Target: a band gap of 1.444 eV, within 0.100 eV, for one of 15 crystals that contain zinc. Calculations are done one at a time with HSE06@PBE in GPAW 26.7.0. Before these calculations, all structures had been relaxed using PBE.

Already available for all candidates is the mean atomic mass:

| candidate | structure | mean atomic mass (u) |
|---|---|---|
| MgZn3Ge4O12 | C2 | 35 |
| Zn2GeO3 | P3m1 | 42 |
| SrYTaZnO6 | F-43m | 52 |
| Na2ZnO2 | Ibam | 29 |
| ZnCd3S4 | P-43m | 66 |
| Ba3Zn3P2TeO14 | P321 | 44 |
| Li2ZnCdP2 | R3m | 42 |
| ZnCdTe2 | R3m | 108 |
| Na2ZnGeO4 | C2/m | 31 |
| Y3ZnTlP4 | P-43m | 73 |
| Zn2CdSnO4 | Pm | 53 |
| MgZn2CdSe4 | P-42m | 73 |
| ZnCdSn2O6 | R3 | 51 |
| ZnCd3SeS3 | P3m1 | 72 |
| Zn4Cd4TeSeS6 | Fmm2 | 69 |

For crystals that contain zinc, earlier results link a higher mean atomic mass with a smaller band gap in most cases. Candidates are picked with this in mind. The first calculation, for ZnCdTe2, gives 1.335 eV. The result is below target. Next comes Y3ZnTlP4, whose mean atomic mass is lower at 73 u, and it gives 1.473 eV. This crystal fits the target, and the search ends after two runs.